Our goal is to find, among 15 films that contain aluminium, a crystal with a band gap of 0.54 eV, to within 0.10 eV. The band gap is calculated with PBE in VASP, one candidate at a time. From earlier calculations, we already know the mean nearest-neighbour distance of each candidate:

```
candidate           crystal structure                     film  mean nearest-neighbour distance (Å)
AlBN2(11-20)                        –    9 Å, N at the surface                                 1.60
ScAlO3(11-20)                     R-3                    5.1 Å                                 1.88
Al3In2Sb4As(11-20)                R3m                    6.7 Å                                 2.67
TiAlRe2(010)                        –   9 Å, Al at the surface                                 2.62
AlGa3AsP3(010)                     Cm                    7.9 Å                                 2.37
AlGa4P5(010)                     Imm2                    9.7 Å                                 2.36
Al2O3(0001)                      R-3c                   13.1 Å                                 1.83
TiAlPdAs(100)                  Pmn2_1                    5.4 Å                                 2.46
AlInBAs3(11-20)                  P3m1                    5.9 Å                                 2.28
Al3Ge2(0001)                        –  12 Å, Ge at the surface                                 2.84
Al4GaAs2P3(100)                  Imm2                    4.0 Å                                 2.33
Al2Fe3Ni5(110)                      –   9 Å, Al at the surface                                 2.50
Al2GaSb3(010)                    Imm2                   19.8 Å                                 2.69
Sc4AlN5(110)                   I4/mmm                    6.7 Å                                 2.13
Al2GaP2N(100)                   I-4m2                    3.7 Å                                 2.08
```

Earlier results for films that contain aluminium show that those with a larger mean nearest-neighbour distance mostly have a smaller band gap, and we use this to guide the choice. We begin with Al4GaAs2P3(100). The calculation gives 2.10 eV. The result exceeds the target. The next choice, Al2GaSb3(010), has a larger mean nearest-neighbour distance of 2.69 Å and gives 0.60 eV. This is the crystal we were looking for, so the search ends here.